Search over pressure for a target density of K2Te (antifluorite)

The aim is a density of 2.720 g/cm³ for K2Te (antifluorite), within 0.020 g/cm³, and the pressure needed for it is determined by calculation (r2SCAN+D3(BJ), GPAW 26.7.0). Calculations can be carried out only at the following settings: 0, 1, 2, 3 and 4 GPa.

A first run was made at 0 GPa, giving 2.576 g/cm³. Because pressure raises the density, a value that is too low indicates on which side the next setting should lie. The run is therefore made with 1 GPa. It gives 2.728 g/cm³. This agrees with the target of 2.720 g/cm³ within the tolerance. The search is therefore completed, after two runs. From interpolation between the runs, exactly 2.720 g/cm³ is estimated to occur at about 0.95 GPa.